This section searches 12 crystals of three elements for a crystal with a minimum direct gap of 6.7 eV, allowing a deviation of 0.2 eV. Calculations with PBE in VASP are carried out for one candidate after another. For all candidates, the mean atomic mass is available in advance, as shown below.

| candidate | structure | mean atomic mass (u) |
|---|---|---|
| NbBO4 | I4_1/amd | 27.95 |
| BaTiF6 | R-3 | 37.40 |
| PbIBr | P4/nmm | 138.00 |
| Sc2Si2O7 | C2/m | 23.46 |
| BaTiO3 | C222_1 | 46.64 |
| K6ZnS4 | P6_3mc | 38.93 |
| Sr2SCl2 | Ibam | 55.64 |
| NaAuBr3 | C2/m | 91.93 |
| CaMgF4 | Cmc2_1 | 23.40 |
| MgSO | R3 | 24.12 |
| Al8SbP7 | Cm | 34.65 |
| Na3PSe4 | P-42_1c | 51.98 |

The choice is guided by earlier results for crystals of three elements, in which a higher mean atomic mass was mostly accompanied by a smaller minimum direct gap.

Starting with MgSO, the search obtains a minimum direct gap of 2.1 eV. The value falls short of the target. The next choice is CaMgF4, which has a lower mean atomic mass of 23.40 u, and the calculation gives 6.7 eV. That result is within the tolerance, so this is the crystal that was sought.